Goal: find the pressure at which the lattice parameter a of Ba2Bi2O5 (P2_1/c) reaches 7.3924 Å, within 0.0200 Å. Calculations with SevenNet-l3i5 in SevenNet answer this. Runs are possible only at 0, 1.5, 3 and 4.5 GPa.

At 4.5 GPa the result is 7.2777 Å. Current result too low, and pressure usually shortens the lattice parameters, so the search moves to 1.5 GPa. Result: 7.5118 Å.

Following a straight line through the last two runs, about 3.0 GPa should hit the target. At 3 GPa, the nearest setting available, the result is 7.3953 Å. The search ends with this run, as the result lies within the tolerance.